Question: at which thickness of a film with (010) faces does the electron affinity of Sc2TeS2 (Immm) reach 4.267 eV, within 0.020 eV? Calculations with LDA in GPAW are used to answer it. Prior to the calculations, each structure was relaxed with HSE06. Runs are available only at 5.1, 7.6, 10.1 and 12.6 Å.

Run 1 was made at 10.1 Å and gave 4.573 eV. Since the value is too high and the direction is not yet known, a second run was made at 7.6 Å. It gives 4.558 eV. The trend is right but the step was too small, so 5.1 Å was tried next, giving 4.257 eV. The result meets the target (4.267 eV) within tolerance. Search complete.